To see at which biaxial strain in the (001) plane WMoN2 (Pmm2) attains a Fermi velocity of 5.46 ×10⁵ m/s, within 0.02 ×10⁵ m/s, we run a sequence of calculations with r2SCAN in VASP 6.6.1. Before these calculations, the structures had been relaxed with a different method, PBE. We should keep in mind that runs can only be made at the following settings: 0, +1, +2 and +3 %.

Starting at 0 %, we find 5.56 ×10⁵ m/s. With the first run at one end of the range and its value too high, there is only one direction left to search. +1 % comes next and yields 5.46 ×10⁵ m/s. This result is within the tolerance, so the search is finished.